# Tuning the volume per atom of IrMo3 (Pm-3n) by biaxial strain in the (110) plane

For IrMo3 (Pm-3n), at which biaxial strain in the (110) plane does the volume per atom come to 15.67 Å³ within 0.02 Å³? This is settled by PET-OMat-S calculations in UPET 0.3.1. The set-up allows -1.5, -0.75, 0, +0.75 and +1.5 % only, so any answer has to come from one of these.

First run at 0 %: 15.47 Å³.

Because stretching a crystal usually gives it more volume, and the current value is too low, +1.5 % is the setting to try next. It gives 15.67 Å³.

That is within the tolerance of the target, so the search stops here after two runs.